The in-plane stress of Ti3PdSi4 (Pm) is to be brought to 3.66 GPa, with a tolerance of 0.40 GPa, by varying the biaxial strain in the (001) plane. All values are obtained from PET-MAD-S 1.6 calculations in UPET. The settings at which a calculation may be performed are restricted to -2, -1, +1 and +2 %.

First, the calculation is carried out at -2 %. The result is -4.59 GPa. It is known that more stretching needs more tensile stress. With the current value too low, the setting is therefore moved to +1 %, and 2.00 GPa is obtained. The linear estimate from the last two runs is about +1.8 %. Since +2 % is the nearest available setting, it is chosen, and it gives 3.78 GPa. This meets the target: at +2 %, the value is 3.78 GPa.